Find the biaxial strain in the (0001) plane that brings the volume per atom of MoN (P6_3mc) to 10.214 Å³ within 0.020 Å³. Calculations use PET-MAD-S 1.6 in UPET. The available settings are -1.2, 0, +1.2 and +2.4 %. Runs cannot be performed anywhere else.

The first run, at 0 %, gives 10.060 Å³. The value so far is too low. Since stretching a crystal usually gives it more volume, the next setting to try is +1.2 %, which gives 10.210 Å³. This is within the tolerance of the target, so the search ends here.